The aim here is to find the biaxial strain in the (100) plane at which the minimum direct gap of SiGe5N8 (Pm) reaches 2.414 eV, within 0.020 eV. The calculations use PBE+D3(BJ) in CP2K. All structures used here had first been relaxed with PBEsol. Only the settings -2, -1, 0, +1 and +2 % were available for the calculations.

The search begins at 0 %, with a result of 2.650 eV. That is too high, and one run does not tell us which way to go, so a second run follows at +1 %. It gives 2.540 eV.

A straight line through the last two runs reaches the target at about +2.1 %. The nearest available setting is +2 %, which gives 2.410 eV. Since the result now agrees with the target within the tolerance, no further runs are needed.

For reference, every run from this section is collected in the following table, in the order it was carried out.

```
strain (%)  minimum direct gap (eV)
0                             2.650
1                             2.540
2                             2.410
```